Goal: find the biaxial strain in the (110) plane at which the mean nearest-neighbour distance of AlBN2 (P-4m2) reaches 1.702 Å, within 0.001 Å. Calculated with optB88-vdW in VASP 6.6.1. We can compute at -2, -1, 0, +1 and +2 % and at no other settings.

First run at +2 %: 1.715 Å. The result is too high. From physics, stretching a crystal usually moves its atoms apart. So the search goes to +1 %. It gives 1.709 Å. A line through the last two points hits the target near -0.2 %. Closest option is 0 %. Got 1.702 Å. The result is within the tolerance. The search is finished after three runs.